The aim here is to find the biaxial strain in the (100) plane for which Cd2HgF6 (Immm) has a strain normal to the plane of 2.074 %, within 0.300 %, using LDA calculations in Quantum ESPRESSO 7.5. Runs are limited to -2, -1, +1 and +2 %, and no intermediate settings are available.

Starting at +2 %, we obtain −2.488 %. Physically, a crystal that is stretched in a plane usually gets thinner across it. As the value so far is too low, the next run was made with −1 %, which yields 1.333 %. From the last two runs, a linear estimate puts the target at roughly −1.6 %. The run at −2 %, the nearest available setting, gives 2.695 %. The target of 2.074 % falls between the results obtained for −2 % and −1 %, two adjacent settings, and both miss it by more than the tolerance. The search therefore ends with −2 % as the closest setting, at 2.695 %. A straight line through the two results reaches the target near −1.5 %.